At which biaxial strain in the (0001) plane does BeTe (wurtzite) reach a minimum direct gap of 2.979 eV, within 0.010 eV? We settle this with PBEsol calculations done in VASP 6.6.1. We can run the calculation at -2.25, -1.5, -0.75 and 0 %, but not at settings between these values.

At 0 %, the starting point, the result is 2.739 eV. The first run already used the setting at the end of the range, and its value came out too low. Only settings on one side remain, so the next run used −0.75 %, which gave 2.839 eV. A linear estimate from the two most recent runs gives about −1.80 %. The nearest available setting is −1.5 %, which yields 2.936 eV. The direction was right, but the step was too short. At −2.25 %, further along, the result is 2.986 eV. The value is within the tolerance, and we stopped the search at this point, after four runs in total. For exactly 2.979 eV, interpolation between the runs gives a setting of about −2.145 %.